For Mg3Zn2O5 (R-3m), we search for the strain along [0001] under uniaxial stress that gives a volume per atom of 9.75 Å³, with a tolerance of 0.01 Å³. The calculations use PBE in VASP. Calculations are limited to this set: -1.5, 0, +1.5 and +3 %.

At 0 %, our first calculation gives 9.83 Å³.

A value that is too high has to be corrected, and because stretching a crystal usually gives it more volume, the correction means going to −1.5 %. That run gives 9.75 Å³. That is close enough to 9.75 Å³, and the search ends after two runs.